The question addressed is at which pressure the lattice parameter a of La2TiPbO6 (R-3) reaches 6.0208 Å, within 0.0030 Å. This is answered by PET-MAD-S 1.6+D3(BJ) calculations in UPET 0.3.1. For this question, results can be obtained at 0, 1.5, 3 and 4.5 GPa only.

A first run was made at 0 GPa, giving 6.0651 Å.

Because pressure usually shortens the lattice parameters, a value that is too high indicates on which side the next setting should lie. The run is therefore made with 3 GPa. It gives 6.0220 Å. The tolerance is met, so the search is ended here.